Aim of this experiment: find the shear strain between [11-20] and [0001] that brings the mean nearest-neighbour distance of VCrMo2N4 (P-6m2) to 2.027 Å (tolerance 0.002 Å). Method: PET-OMAD-S, as implemented in UPET. For this question, only the settings 0, +1.8, +3.6 and +5.4 % are open to us in the runs.

We begin with 0 %, which yields 2.059 Å.

The first run used a setting at one end of the available range, and its result came out too high. Only settings on one side are left to try, so the next run uses +3.6 %. It gives 2.027 Å. The result is within the tolerance, which completes the search. In total we made two runs.